For ScBN2 (C2/m), we seek the strain along [100] under uniaxial stress giving a mean nearest-neighbour distance of 1.6527 Å, with a tolerance of 0.0010 Å, from r2SCAN calculations carried out in VASP. Calculations are available only at -2, -1, 0, +1 and +2 %.

Starting at 0 %, we obtain 1.6458 Å. The value so far is too low. Since stretching a crystal usually moves its atoms apart, the next run used +1 %, which gave 1.6522 Å. This value falls within the tolerance, and no further runs are needed.